We want to find the strain along [0001] under uniaxial stress at which Al2O3 (R-3c) has a minimum optical phonon frequency of 306.4 cm⁻¹, to within 0.8 cm⁻¹. The calculations use PBEsol in VASP 6.6.1. Keep in mind that the runs are limited to -3, -2, -1 and 0 %.

The first run, at 0 %, gives 300.5 cm⁻¹.

We started at the edge of the range and landed too low. From here the search can only go one way, so we try -1 %. This gives 306.0 cm⁻¹.

That meets the target, so we stop after two runs.